## Search for a target work function among films with (111) faces that contain aluminium

We search 11 films with (111) faces that contain aluminium for a work function of 4.079 eV, within 0.030 eV, calculating one candidate at a time with PBEsol in VASP.

The following table gives each candidate with its mean nearest-neighbour distance, taken from earlier calculations.

| candidate | crystal structure | film | mean nearest-neighbour distance (Å) |
|---|---|---|---|
| LiAl3(111) | Cu3Au type | 6.9 Å | 2.81 |
| Ti2Al3Ir3(111) | – | 9 Å, Ir at the surface | 2.57 |
| Mg3Sc3Al2(111) | – | 10 Å, Mg at the surface | 3.01 |
| Sc9Al2In(111) | – | 8 Å, Al at the surface | 3.07 |
| Sc5Al6In9(111) | – | 13 Å, Al at the surface | 3.05 |
| Sc3Al2Ni3(111) | – | 10 Å, Ni at the surface | 2.51 |
| Li5Al9In6(111) | – | 12 Å, In at the surface | 2.81 |
| Al2Pt(111) | antifluorite | 3.4 Å | 2.47 |
| Al3Ag(111) | Cu3Au type | 11.6 Å | 2.84 |
| AlGaNi6(111) | – | 8 Å, Al at the surface | 2.45 |
| Sc3Al(111) | – | 10 Å, Sc at the surface | 3.01 |

Among films with (111) faces that contain aluminium, a larger mean nearest-neighbour distance has mostly gone with a smaller work function in earlier results, and the search uses this as a guide.

A first calculation for Mg3Sc3Al2(111) gives 3.968 eV. This is too low, so a crystal with a smaller mean nearest-neighbour distance is next: Al3Ag(111), with a mean nearest-neighbour distance of 2.84 Å. It gives 4.046 eV. Below the target, the search moves to a smaller mean nearest-neighbour distance and takes LiAl3(111) (2.81 Å). This gives 4.092 eV. The crystal matches the target value 4.079 eV within the tolerance, which ends the search.